Task: find the pressure that brings the lattice parameter a of Ti5Te4 (I4/m) to 10.0450 Å. The result may deviate by 0.0100 Å. We compute with PBE in GPAW. The available settings are 0, 2, 4 and 8 GPa. No others can be used.

The first run is at 2 GPa. It gives 10.1246 Å. The value so far is too high. We know that pressure usually shortens the lattice parameters. The next setting is therefore 8 GPa. It gives 9.9228 Å. A linear estimate puts the target at about 4.4 GPa. The closest setting we can use is 4 GPa. This yields 10.0500 Å. 10.0500 Å is close enough to 10.0450 Å. The search ends at 4 GPa, after three runs.

All runs from the steps above are collected below in the order in which they were made.

```
pressure (GPa)    a (Å)
2               10.1246
8                9.9228
4               10.0500
```